Finding the biaxial strain in the (100) plane that gives CsNbWO6 (Imma) a chosen minimum direct gap

We want the biaxial strain in the (100) plane at which CsNbWO6 (Imma) has a minimum direct gap of 2.970 eV, give or take 0.010 eV, and find it with PBE in the unnamed code. The set of possible runs is fixed: 0, +1.5, +3 and +4.5 %.

A first calculation at 0 % yields 2.994 eV. The first setting tried sits at the edge of the range, and the result was too high. Only settings on one side are left to try. +3 % comes next and yields 2.860 eV. Between 0 % and +3 % the result crosses the target, so we run at +1.5 %, which sits between the two. This yields 2.927 eV. No setting meets the tolerance. The target of 2.970 eV lies between the results for 0 % and +1.5 %, which are neighbours among the available settings, but neither is close enough. The nearer of the two is 0 %, at 2.994 eV. A straight line between the two results reaches the target at about +0.5 %.

Here is the full list of runs from this section, in the order they were run.

| strain (%) | minimum direct gap (eV) |
|---|---|
| 0 | 2.994 |
| 3 | 2.860 |
| 1.5 | 2.927 |